Searching crystals that contain tin for a target volume per atom

This search targets a volume per atom of 25.501 Å³ (within 0.600 Å³) among 13 crystals that contain tin. I calculate candidates one by one with LAK in VASP 6.6.1. Each candidate's mean atomic mass is known in advance, as listed in the following table.

| candidate | structure | mean atomic mass (u) |
|---|---|---|
| BaSnO3 | cubic perovskite | 60.81 |
| Si2Ge3Sn | Cc | 65.46 |
| ScZnAlSnN4 | Pm | 39.01 |
| Si3Ge3Sn2 | P3m1 | 67.45 |
| Si7Sn | Amm2 | 39.41 |
| SiGeSn2O8 | C2/m | 38.84 |
| IrSn | P6/mmm | 155.47 |
| SrSnO3 | cubic perovskite | 50.87 |
| SnO2 | P4_2/nmc | 50.24 |
| SiGeSn2 | R3m | 84.53 |
| Ge5Sn | Imm2 | 80.31 |
| BaSrZrSnO6 | F-43m | 53.09 |
| Ti2SnPb3O9 | Pm | 65.34 |

I guide the selection by a trend seen in earlier results for crystals that contain tin: a higher mean atomic mass mostly comes with a larger volume per atom.

I start with BaSnO3, whose volume per atom comes out as 14.464 Å³. Too low. A crystal with a higher mean atomic mass comes next, namely SiGeSn2 at 84.53 u, which gives 29.739 Å³. From a linear estimate based on the last two results, I expect the target near a mean atomic mass of 77.95 u. The nearest remaining candidate is Ge5Sn, at 80.31 u, which yields 26.326 Å³. The result exceeds the target. I therefore choose Si3Ge3Sn2, whose mean atomic mass is lower at 67.45 u, and obtain 25.614 Å³. I therefore take this crystal as the one I was looking for, since its result meets the target within the tolerance. In total I made four runs.